**Biaxial strain in the (0001) plane and the volume per atom of Hf3SnO8 (P3m1)**

Target: a volume per atom of 28.88 Å³ for Hf3SnO8 (P3m1), within 0.02 Å³. Variable: biaxial strain in the (0001) plane. Method: LDA in VASP. The calculations can be done at -0.8, 0, +0.8 and +1.6 % and at no other setting.

First run: 0 %, giving 29.03 Å³. Because stretching a crystal usually gives it more volume and the current value is too high, the next setting to try is −0.8 %. This yields 28.88 Å³. This lies within the tolerance. The search ends.